Among 9 crystals of space group P-4, we look for a crystal whose Young's modulus equals 34.2 GPa within 5.0 GPa. Each candidate is calculated in turn with PET-MAD-S 1.6 in UPET. Earlier calculations report the mean nearest-neighbour distance of all candidates, and the table below summarises these values.

\begin{tabular}{lr}
\hline
candidate & mean nearest-neighbour distance (Å) \\
\hline
AlCuSeS & 2.3252 \\
Si3SnSe8 & 2.3072 \\
Y4AlGa3N8 & 2.0363 \\
Sc4AlGa3N8 & 1.9821 \\
Ta3VO10 & 1.7919 \\
NaLi3Ga4S8 & 2.3415 \\
Na3LiGa4S8 & 2.3816 \\
Ta3VS10 & 2.2089 \\
ZnCu2SnSe2S2 & 2.3597 \\
\hline
\end{tabular}

Earlier results for crystals of space group P-4 show that those with a larger mean nearest-neighbour distance mostly have a lower Young's modulus, and this trend guides the choice among the candidates.

The first candidate, AlCuSeS, gives 82.2 GPa. Since the result is too high, the next candidate has a larger mean nearest-neighbour distance. For Na3LiGa4S8 (2.3816 Å), we obtain 33.3 GPa. With this result, the search finds the crystal that matches the target of 34.2 GPa.